The aim is the share of Cl replaced by Br that brings the density of CsCl (CsCl type) to 4.33 g/cm³, within 0.02 g/cm³. Calculations with PBEsol in VASP 6.6.1 answer this. Computations were restricted to 0, 25, 50, 75 and 100 %.

The first run, at 50 %, gives 4.38 g/cm³.

The result is above the target. To find the direction, a second run is made at 0 %, which gives 4.14 g/cm³.

With the target between the values at 0 % and 50 %, the next run is at the intermediate setting 25 %. It gives 4.26 g/cm³.

Between the neighbouring settings 25 % and 50 % the result passes the target of 4.33 g/cm³, yet neither run is within tolerance. The nearest result is 4.38 g/cm³, from 50 %. Interpolating linearly gives about 40 % for the target.

The following table collects all runs from the preceding description, in the order in which they were made.

```
share replaced (%)	density (g/cm³)
50	4.38
0	4.14
25	4.26
```